## Lattice parameter b of MgZn3Cd2O6 (Cm) as a function of pressure

We look for the pressure that brings the lattice parameter b of MgZn3Cd2O6 (Cm) to 3.254 Å. A deviation of 0.006 Å is allowed. The method is PBEsol, in VASP. We can run the calculation at 0, 5, 10 and 15 GPa only.

First run: 0 GPa. Result: 3.338 Å.

At this point the value is too high. The next setting follows from a known fact: pressure usually shortens the lattice parameters. So we take 10 GPa. This gives 3.255 Å.

That is close enough. The search took two runs.